MgAlInO4 (R3m): the pressure required for a specified minimum direct gap

The aim was to find the pressure at which the minimum direct gap of MgAlInO4 (R3m) reached 2.861 eV within 0.009 eV. This was determined from PBE calculations in VASP. The grid of settings comprised 0, 1.5, 3 and 4.5 GPa only.

The search began at 0 GPa, where the value was 2.679 eV. The starting run was made at the end of the available range, and its value was too low. Only settings on one side were left, and 3 GPa was tried next. It gave 2.799 eV. A straight line through the last two runs reached the target at about 4.6 GPa. The nearest available setting was 4.5 GPa, which gave 2.857 eV. The value was within the tolerance, and the search was complete after three runs.

For reference, the runs were collected in the table below, arranged in the sequence in which they were made.

```
pressure (GPa),minimum direct gap (eV)
0,2.679
3,2.799
4.5,2.857
```